The question is at which thickness of a film with (11-20) faces the mean nearest-neighbour distance of ThCd2 (P6/mmm) equals 3.23 Å, to within 0.01 Å. It is answered by PET-OMat-S calculations carried out in UPET. Runs are available only at the following settings: 5, 7.5, 10 and 12.5 Å.

The first run is made at 10 Å and gives 3.09 Å. Since the value falls short of the target and a single point gives no slope, a run at 12.5 Å follows. Result: 3.08 Å. The opposite direction is required. At 7.5 Å, the value is 3.10 Å. The target has not yet been reached in the direction of the last step, so the setting is moved further, to 5 Å. Result: 3.23 Å. This value lies within the tolerance around the target of 3.23 Å, so the search stops here.